GaInN2 (P3m1): the share of Ga replaced by Al that gives a chosen lattice parameter a

This section asks which share of Ga replaced by Al gives GaInN2 (P3m1) a lattice parameter a of 3.38 Å, within 0.01 Å, and answers it with PBE calculations in VASP. Calculations can be done at 0, 33.3, 66.7 and 100 % and at no other setting.

At 100 %, the first run gives 3.34 Å. A value that is too low at the outermost setting leaves a single direction open. The search therefore continues with 66.7 % and obtains 3.36 Å.

A straight line through the last two runs reaches the target at about 33 %. The nearest setting available is 33.3 %, which gives 3.38 Å. With this value the target of 3.38 Å is met, and no further run is needed.